**Finding a crystal with a given transverse speed of sound among crystals of space group Cmmm that contain copper**

We are looking for a crystal among 10 crystals of space group Cmmm that contain copper whose transverse speed of sound is 2.408 km/s to within 0.040 km/s. The transverse speed of sound is calculated for one candidate after another, using MACE-MPA-0 in MACE.

For each candidate, the mean nearest-neighbour distance is known from previous calculations. These values are collected here.

```
candidate   mean nearest-neighbour distance (Å)
Ni2CuO3                                   2.112
Ba2Cu3O5                                  2.103
CaZn3Cu2                                  2.644
In3Ni2Cu                                  2.645
Co2NiCu                                   2.474
CaZn4Cu                                   2.665
Al2CoCuRu2                                2.534
Al6Ni5Cu                                  2.488
Fe2CoCu                                   2.525
CoNi2Cu                                   2.487
```

To choose among the candidates, we relied on a trend seen in earlier results for crystals of space group Cmmm that contain copper: a larger mean nearest-neighbour distance mostly goes with a lower transverse speed of sound.

First we calculate Fe2CoCu, which gives 2.735 km/s.

Since we are above the target, we look for a larger mean nearest-neighbour distance. For In3Ni2Cu it is 2.645 Å, and the result is 2.282 km/s.

Drawing a straight line through the last two results, we expect the target near a mean nearest-neighbour distance of 2.612 Å. The closest remaining candidate is CaZn3Cu2 (2.644 Å), which yields 2.381 km/s.

That matches the target of 2.408 km/s, and so this crystal is the one sought. The search took three runs in total.